It was to be found which of 9 crystals that contain palladium reaches a density of 12.53 g/cm³, within 0.10 g/cm³. For this, the candidates were calculated one at a time with PET-OMat-S, using UPET 0.3.1. Below, each candidate is given with its mean atomic mass, which was known in advance.

| candidate | structure | mean atomic mass (u) |
|---|---|---|
| NiPd3PtSi5 | P4mm | 71 |
| Fe3Co2Ni6Pd | Pm | 62 |
| LuPdSb | half-Heusler | 134 |
| PdIr3Ge4 | Pm | 122 |
| Ni3Pd | R-3m | 71 |
| MnFe2Ni2Pd3 | Amm2 | 75 |
| NiPdPtRu | Pmmm | 115 |
| PdPt3Si4 | P-1 | 100 |
| Ni5Pd | C2/m | 67 |

For crystals that contain palladium, a higher mean atomic mass has been found in earlier results to go mostly with a higher density. The choice was guided by this. For MnFe2Ni2Pd3, the first candidate, the density came out as 9.35 g/cm³. To bring the result up, PdIr3Ge4 was taken next, as its mean atomic mass of 122 u is higher. It gave 12.51 g/cm³. This crystal is therefore the one that was looked for, and the search was ended there.